We need the number of layers that brings the work function of NbS2 (CdI2 type) to 5.489 eV, within 0.002 eV. Runs are made with r2SCAN in the unnamed code. The input structures had already been relaxed using PBE+D3(BJ). The calculations cover 1, 2, 3 and 5 layers. No other settings are available.

The first run is at 1 layer. It gives 5.392 eV.
Too low on the first run, which used an end setting. The remaining settings all lie on one side. Next: 3 layers. Result: 5.484 eV.
The change helped but fell short. A run further out, at 5 layers, gives 5.489 eV.
The target was 5.489 eV. This result is within the tolerance, so the search stops.

All runs are listed below in the order they were made.

| layers | work function (eV) |
|---|---|
| 1 | 5.392 |
| 3 | 5.484 |
| 5 | 5.489 |